Finding the strain along [0001] under uniaxial stress that gives GaAs (wurtzite) a target minimum direct gap

We ask at which strain along [0001] under uniaxial stress the minimum direct gap of GaAs (wurtzite) reaches 0.593 eV, within 0.020 eV, and answer with MS2 calculations in GPAW. Runs are available at 0, +1.2, +2.4 and +3.6 % and at no other setting.

A first calculation at +1.2 % gives 0.723 eV. This is too high, and one run does not show which way to go, so we try 0 % next. It gives 0.846 eV. Drawing a straight line through the last two results places the target near +2.5 %. We take +2.4 %, the nearest setting we can use, and obtain 0.592 eV. The result lies within the tolerance, which ends the search after three runs.